### Search for a target density of states near the Fermi level among crystals of space group P4/nmm

Which of 10 crystals of space group P4/nmm comes to a density of states near the Fermi level of 0.962 states/eV per atom, within 0.030 states/eV per atom, was determined through successive LDA calculations in Elk 10.4.9, one candidate per run. All calculations start from geometries that had been relaxed with r2SCAN.

The mean atomic mass of each candidate is already known and is listed in the following table.

```
candidate  mean atomic mass (u)
HgHF                       73.5
CsZnBi                    135.8
Cu2Sb                      83.0
CuBiTeO                   104.0
TiSi                       38.0
ZrAg                       99.5
TiAg                       77.9
HfAg                      143.2
TiGa                       58.8
TiAl                       37.4
```

Among crystals of space group P4/nmm, a higher mean atomic mass has in earlier results mostly gone with a lower density of states near the Fermi level, which served as a guide in choosing the next candidate.

The first candidate is HgHF, whose density of states near the Fermi level comes out as 0.183 states/eV per atom.

The value being too low, the search turns to TiAl, which has a lower mean atomic mass (37.4 u). Its calculated value is 0.966 states/eV per atom.

This crystal is therefore the one that was sought, and the search ended there.